The question is which pressure gives Sr2TiRuO6 (P4/mmm) a mean nearest-neighbour distance of 2.107 Å, within 0.001 Å. It was answered by calculations with PET-OMat-S in UPET 0.3.1. Calculations are available only at the following settings: 0, 2, 4 and 6 GPa.

A first calculation at 0 GPa yields 2.125 Å.

The value so far is too high. Since pressure usually brings the atoms closer together, the next setting to try is 4 GPa, which gives 2.109 Å.

The change went the right way but too little. Pushing on to 6 GPa gives 2.102 Å.

Here the available settings are simply too coarse. The target of 2.107 Å falls between neighbouring settings 4 GPa and 6 GPa, and neither result is within the tolerance. Interpolating in a straight line gives about 4.6 GPa. The closest actual result is 2.109 Å, for 4 GPa.